We sought to identify which of 11 crystals of space group R-3m has a mean nearest-neighbour distance of 2.45 Å, to within 0.03 Å, by calculating the mean nearest-neighbour distance of one candidate at a time with SevenNet-l3i5 in SevenNet. The mean atomic mass of every candidate is known in advance and is given in the following table.

| candidate | mean atomic mass (u) |
|---|---|
| Na3LiO2 | 18 |
| LaY2H6F3 | 32 |
| Fe4Co | 56 |
| NaCrS2 | 35 |
| Ni2Cu3Rh3 | 77 |
| Co2Ni2RuSi10 | 41 |
| Gd2PSe | 106 |
| CsBiF4 | 70 |
| Zr4HfO10 | 47 |
| KBiS2 | 78 |
| RuRe | 144 |

Earlier data for crystals of space group R-3m suggest that the mean atomic mass and the mean nearest-neighbour distance vary together: where the mean atomic mass is higher, the mean nearest-neighbour distance is mostly larger as well. The choice of candidates followed this pattern.

1. We began with LaY2H6F3, for which the mean nearest-neighbour distance was calculated to be 2.18 Å.
2. With the result below the target, the search moved to CsBiF4, whose mean atomic mass is higher at 70 u, and obtained 2.45 Å.

This crystal thus satisfies the target of 2.45 Å and concludes the search.